Candidates: 10 antimony-doped crystals. Wanted: a change in volume per atom of 1.265 %, tolerance 0.100 %. The change in volume per atom is computed candidate by candidate with PBE in CP2K 2026.2. Known distances to the site's neighbours from earlier calculations, listed by candidate:

| candidate | crystal structure | defect | mean distance to neighbours (Å) |
|---|---|---|---|
| SrAlSi | P-6m2 | Sb-doped, cell of 24 atoms | 2.663 |
| Si4Ge3Sn | P3m1 | Sb-doped, cell of 32 atoms | 2.655 |
| CsBi2 | cubic Laves | Sb-doped, cell of 24 atoms | 3.465 |
| HgCdSe2 | P-4m2 | Sb-doped, +0.5% biaxial strain in the (001) plane, cell of 32 atoms | 2.826 |
| HfGeSn2O8 | Cmm2 | Sb-doped, cell of 24 atoms | 2.150 |
| SiGe7 | P3m1 | Sb-doped, cell of 32 atoms | 2.672 |
| PbTe | rock salt | Sb-doped, cell of 32 atoms | 3.216 |
| Si4Ge7Sn | P3m1 | Sb-doped, cell of 36 atoms | 2.699 |
| Ba2MgWO6 | Fm-3m | Sb-doped, cell of 40 atoms | 2.238 |
| Si5Ge | I-4m2 | Sb-doped, cell of 30 atoms | 2.623 |

Among antimony-doped crystals, a larger distance to the site's neighbours mostly goes with a smaller change in volume per atom. This is known from earlier results. The search uses it to pick candidates.

Starting candidate: Sb-doped CsBi2, with −0.542 %. The result is below the target. Sb-doped HgCdSe2 has a smaller distance to the site's neighbours (2.826 Å) and is tried next. It gives 1.256 %. This crystal fits. The search is complete after two runs.